Finding the biaxial strain in the (0001) plane that gives WMoTeS3 (P3m1) a chosen volume per atom

The question is this. At what biaxial strain in the (0001) plane does the volume per atom of WMoTeS3 (P3m1) reach 18.811 Å³, within 0.050 Å³? We answer it with PBE+D3(BJ) calculations in GPAW. The available settings are 0, +1, +2 and +3 %. No others can be run.

To begin, we take +3 %. This yields 19.738 Å³. The current value is too high. It is known that stretching a crystal usually gives it more volume. This points towards +1 %, which gives 19.109 Å³. A straight line through the last two runs reaches the target at about +0.1 %. The nearest setting available is 0 %. It gives 18.798 Å³. That is close enough to 18.811 Å³. The search stops after three runs.